Search among crystals of space group C2/m for a target band gap

This report covers a search among 12 crystals of space group C2/m for a band gap of 2.319 eV within 0.100 eV. Each candidate is calculated separately with PBEsol in GPAW. The geometries were taken from a previous relaxation with PBE.

Candidates and their known mean atomic masses:

| candidate | mean atomic mass (u) |
|---|---|
| ScAl2In2N5 | 40 |
| Li2Al3AuO6 | 32 |
| Li2AgF3 | 30 |
| V2Zn2O7 | 31 |
| Li5TaS5 | 34 |
| TiGa6W | 81 |
| ZnSiO3 | 28 |
| Li5TaSe5 | 56 |
| Li5TaO5 | 27 |
| Pb3SeS2 | 127 |
| Pb2AsPS6 | 71 |
| Pb2BiPS6 | 85 |

Guiding rule, from earlier results for crystals of space group C2/m: the mean atomic mass and the band gap mostly move in opposite directions, so a higher mean atomic mass points to a smaller band gap.

The first candidate is TiGa6W. Its band gap comes out as 0.000 eV. Below target. The next candidate, Li5TaO5, has a lower mean atomic mass of 27 u and returns 3.665 eV. By a linear estimate the target corresponds to a mean atomic mass of about 47 u. The nearest remaining candidate, ScAl2In2N5 (40 u), gives 1.743 eV. Linear estimate from the last two points: mean atomic mass about 36 u. The closest remaining candidate is Li5TaS5, at 34 u, which yields 0.777 eV. Contrary to the guiding rule, Li5TaS5 is further from the target. Other factors besides mean atomic mass are involved, and the search goes on. Since the result is below target, ZnSiO3 is chosen for its lower mean atomic mass of 28 u. It gives 2.599 eV. Since the result is above target, Li2Al3AuO6 is chosen for its higher mean atomic mass of 32 u. It gives 2.292 eV. Li2Al3AuO6 meets the target with 2.292 eV, after six runs.